**The birefringence of BaZrO3 (cubic perovskite) as a function of strain along [001] under uniaxial stress**

To determine the strain along [001] under uniaxial stress that gives BaZrO3 (cubic perovskite) a birefringence of -0.004 (within 0.001), I performed calculations with LDA in Quantum ESPRESSO. Before these calculations, I relaxed the structures with a different method, r2SCAN. The available data are limited to the settings -2, -1, 0, +1 and +2 %.

A first calculation at 0 % yields 0.000. Being above the target, this result calls for a second run to establish the direction. At −2 % I obtain 0.009. A straight line through the last two runs reaches the target at about +0.9 %. The nearest available setting is +1 %, and there I obtain -0.004. With this result inside the tolerance, no further runs are needed. The search took three runs.